The task in this exercise is to find the pressure that brings the mean nearest-neighbour distance of Ta (bcc) to 2.837 Å, to within 0.004 Å, using r2SCAN+rVV10 as implemented in VASP 6.6.1. Calculations are available only at the following settings: 0, 5, 10 and 20 GPa.

Starting at 0 GPa, the calculation yields 2.860 Å. So far the result is too high. We know that pressure usually brings the atoms closer together. Following that, the next run uses 5 GPa and yields 2.837 Å. Here the result meets the target within the tolerance, and the search is complete after two runs.